Search over pressure for a chosen density of Ta2NbSi6 (C222)

The task is to find the pressure at which Ta2NbSi6 (C222) has a density of 7.935 g/cm³, to within 0.020 g/cm³. I use PBE in GPAW for the runs. Only the following settings can be used for a run: 0, 2.5, 5 and 7.5 GPa.

The first run, at 7.5 GPa, gives 8.120 g/cm³. The value so far is too high. Since pressure raises the density, I moved to 2.5 GPa, which gave 7.922 g/cm³. The search is complete after two runs, as the result falls within the tolerance.